The question to be answered is at which share of In replaced by Ga the lattice parameter a of In2Pt (antifluorite) reaches 6.3653 Å, within 0.0020 Å. It is answered by calculations with N12 in VASP. It is assumed that runs are possible at 0, 2.5, 3.85 and 6.25 % and at no other settings.

First, the calculation is carried out at 2.5 %. The result is 6.3781 Å. A value above the target is obtained, and a second point is needed to see the trend. At 0 %, the result is 6.3867 Å. A straight line through the last two runs reaches the target at about 6.2 %. The nearest available setting is 6.25 %, which gives 6.3613 Å. The target is bracketed by the runs at 2.5 % and 6.25 %. At 3.85 %, which lies in between, a value of 6.3691 Å is obtained. The target of 6.3653 Å cannot be met with the available settings. It falls between the results for the adjacent settings 3.85 % and 6.25 %, neither of which is close enough. The setting 3.85 % is the nearest, with 6.3691 Å. By straight-line interpolation, the target would be reached at about 5.0 %.